Finding the strain along [11-20] under uniaxial stress that gives WO3 (P6/mmm) a wanted uniaxial stress

The aim is to find the strain along [11-20] under uniaxial stress at which WO3 (P6/mmm) has a uniaxial stress of -4.01 GPa, to within 0.80 GPa. Runs are made with PET-MAD-S 1.6 in UPET 0.3.1. The available settings are -2.4, -1.2, +1.2 and +2.4 %. Runs at other values are not possible.

Run 1 is at +2.4 %. It gives 7.68 GPa. The value so far is too high. Since more stretching needs more tensile stress, the next setting should lie on the side that corrects this, so the next run uses +1.2 %. It gives 3.96 GPa. A straight line through the last two runs reaches the target at about -1.4 %. The nearest available setting is -1.2 %, which gives -4.27 GPa. That is within tolerance: -1.2 % gives -4.27 GPa, after three runs in all.